We sought which of 8 crystals of two elements has a minimum direct gap of 1.03 eV, within 0.10 eV, calculating the minimum direct gap one candidate at a time with SCAN in VASP. The crystal structures used in these calculations had previously been relaxed at the PBEsol level.

The following table lists the mean atomic mass, already known, for each of the candidates.

\begin{tabular}{lrr}
\hline
candidate & structure & mean atomic mass (u) \\
\hline
HfSe2 & rutile & 112.1 \\
TiO2 & Pnma & 26.6 \\
ZrO2 & fluorite & 41.1 \\
GeO2 & Pbcn & 34.9 \\
Si5Ge7 & P3m1 & 54.1 \\
BiS2 & C2/m & 91.0 \\
ZrS2 & P4\_2/nmc & 51.8 \\
MnSe & NiAs type & 67.0 \\
\hline
\end{tabular}

For crystals of two elements, earlier results indicate that the minimum direct gap is mostly smaller where the mean atomic mass is higher. We use this to guide the choice.

1. We began with HfSe2, whose minimum direct gap comes out as 0.24 eV.
2. Being too low, this led us to a candidate with a lower mean atomic mass, namely MnSe (67.0 u), for which the calculation gives 1.10 eV.

This crystal is therefore the one that was looked for, and the search ends after two runs.